The target is a formation energy of -0.734 eV/atom with a tolerance of 0.050 eV/atom, among 9 crystals that contain tellurium. Calculations use r2SCAN+D3(BJ) in GPAW 26.7.0, one candidate at a time.

The table lists the known mean atomic mass of every candidate.

```
candidate           mean atomic mass (u)
Zr2TeSeS2 (Pm)                        76
Hf2TaNbTe8 (C2/m)                    138
Mo2TeSe2S (P2_1/m)                    85
GaIn3TeSe3 (Pm)                       97
GaAuTeSe (R3m)                       118
GeSbTe3 (R-3)                        115
InSbTe3 (C2/m)                       124
BiSbTeSe2 (R3m)                      123
ZrHfTeSe3 (P3m1)                     106
```

Earlier calculations on crystals that contain tellurium show mean atomic masses and formation energies rising mostly together: a higher mean atomic mass tends to come with a higher formation energy. The search relies on this.

We begin with GaIn3TeSe3. Its formation energy comes out as -0.587 eV/atom.

This is too high, so the next candidate has a lower mean atomic mass: Mo2TeSe2S, at 85 u. It gives -0.712 eV/atom.

This crystal is the match, and the search concludes.